The aim is to find, among 9 films with (11-20) faces that contain nitrogen, one with an electron affinity of 4.8 eV, within 0.1 eV. Candidates are calculated one after the other with PBE+D3(BJ) in CP2K. Structural relaxation was done in advance, with PBE. Previous calculations provide the following band gap for the candidates.

| candidate | crystal structure | film | band gap (eV) |
|---|---|---|---|
| Al3B3AsN5(11-20) | – | 9 Å, As at the surface | 1.462 |
| Sr2NF(11-20) | R-3m | 3.8 Å | 0.569 |
| AlBN2(11-20) | – | 9 Å, N at the surface | 2.454 |
| Al3B3PN5(11-20) | – | 9 Å, P at the surface | 1.707 |
| Al3B3SbN5(11-20) | – | 9 Å, Sb at the surface | 1.043 |
| GaInAsN(11-20) | P3m1 | 5.7 Å | 0.420 |
| AlGaPN(11-20) | R3m | 7.1 Å | 0.983 |
| Ga2AsN(11-20) | P3m1 | 5.4 Å | 0.497 |
| AlInSbN(11-20) | R3m | 3.9 Å | 1.471 |

The choice of the next candidate follows a trend from earlier results for films with (11-20) faces that contain nitrogen: where the band gap is larger, the electron affinity is mostly smaller.

First, AlGaPN(11-20) is calculated. Result: 4.4 eV. The result falls short of the target. Next comes Sr2NF(11-20), whose band gap is smaller at 0.569 eV. Result: 1.4 eV. The result for Sr2NF(11-20) moved away from the target, against the rule of thumb. The band gap alone does not decide the outcome. The search continues. Since the value is below the target, the search moves to a smaller band gap. GaInAsN(11-20), at 0.420 eV, yields 4.7 eV. The crystal meets the criterion, so no further candidate is needed. Total: three runs.